Picking a crystal by band gap from crystals that contain zinc

Among 8 crystals that contain zinc, I want the one whose band gap comes to 6.007 eV within 0.100 eV. The band gap is calculated with QSGW in VASP, candidate by candidate. I did not relax the structures with the method used for these numbers. They were relaxed with r2SCAN first. I already have the mean atomic mass for each of them:

| candidate | structure | mean atomic mass (u) |
|---|---|---|
| ZnSnO3 | R-3 | 46 |
| ZnGeO3 | R-3 | 37 |
| ZnTe | zinc blende | 96 |
| TiZnO3 | R-3 | 32 |
| ZnO | P6_3/mmc | 41 |
| ZnPbO3 | R-3 | 64 |
| Zn5CdO6 | R32 | 45 |
| ZnO2 | Pa-3 | 32 |

Earlier results for crystals that contain zinc show that those with a higher mean atomic mass mostly have a smaller band gap. I use this to choose the next candidate.

I begin with Zn5CdO6 and get 3.342 eV.

Too low. I switch to a lower mean atomic mass, choosing TiZnO3 at 32 u: 6.025 eV.

This is the crystal I was looking for, and the search ends after two runs.